The aim is to find, among 10 crystals of space group Cmmm that contain oxygen, a crystal with a shear modulus of 108 GPa, allowing 4 GPa. Calculations with PET-MAD-S 1.6 in UPET are done for one candidate after another. For each candidate, the table below lists the mean nearest-neighbour distance obtained in earlier calculations.

| candidate | mean nearest-neighbour distance (Å) |
|---|---|
| NbWO4 | 1.99 |
| W3S7O2 | 2.19 |
| W2TeO9 | 1.90 |
| TiSiO4 | 1.82 |
| WSiO4 | 1.81 |
| WGeO4 | 1.90 |
| Sr4RuMoO8 | 2.11 |
| NbInS2O2 | 2.16 |
| WMo2O9 | 1.90 |
| W2MoS3O6 | 2.01 |

Within crystals of space group Cmmm that contain oxygen, earlier results link a larger mean nearest-neighbour distance to a lower shear modulus in most cases, which offers a guide for the search. The first candidate is W2TeO9, and its shear modulus comes out as 118 GPa. As the value is too high, the next candidate should have a larger mean nearest-neighbour distance. For NbWO4, with 1.99 Å, the calculation gives 107 GPa. That crystal meets the target within the tolerance, so the search concludes here, having taken two runs.